This search finds the biaxial strain in the (0001) plane that brings the mean nearest-neighbour distance of YNbBe2Si2 (P-3m1) to 2.3649 Å, with a tolerance of 0.0040 Å. All runs were done with MACE-MPA-0 in MACE 0.3.16. Keep in mind that the calculations are available at -2, -1, 0, +1 and +2 % and at no other settings.

We start at −2 %. This gives 2.3450 Å. At this point the result is too low. It is known that stretching a crystal usually moves its atoms apart. Following that, the next run uses 0 %, and the value there is 2.3811 Å. Fitting a straight line to the last two runs gives about −0.9 %. The nearest available setting, −1 %, yields 2.3632 Å. That result is close enough to the target, and the search ends.